## Matching a wanted density among crystals that contain silicon

Among 15 crystals that contain silicon, I looked for a density of 9.32 g/cm³ to within 0.30 g/cm³, calculating one candidate at a time with r2SCAN-L in VASP 6.6.1.

I started from the known mean atomic mass of each candidate:

| candidate | structure | mean atomic mass (u) |
|---|---|---|
| Cu2SiS3 | Cmc2_1 | 42 |
| NbWSi2C4 | P3m1 | 48 |
| W2SiGe3 | Amm2 | 102 |
| CoNiSi2 | Pmc2_1 | 43 |
| Ta2SiGe | Cmmm | 116 |
| HfTi2SiC4 | P3m1 | 44 |
| HfMoSi2C4 | P3m1 | 47 |
| Zr2TiSi2 | P4/mbm | 57 |
| HfSiO4 | I4_1/amd | 45 |
| SiSn3O8 | P3 | 43 |
| SiC | wurtzite | 20 |
| WMoSiGe3 | Cm | 88 |
| NbSi2 | Cmcm | 50 |
| Ru4SiGe | P4/mmm | 84 |
| NiPtSi2 | Pmc2_1 | 77 |

To pick the next candidate, I leaned on a pattern seen in earlier results for crystals that contain silicon: where the mean atomic mass is higher, the density is mostly higher as well. I began with Zr2TiSi2 and got 5.39 g/cm³. The value is too low, so the next candidate has a higher mean atomic mass: W2SiGe3, at 102 u, giving 11.44 g/cm³. Since the value is too high, I chose Ru4SiGe, with a mean atomic mass of 84 u, which is lower. The result is 9.12 g/cm³. This is the crystal I was looking for, and the search ends after three runs.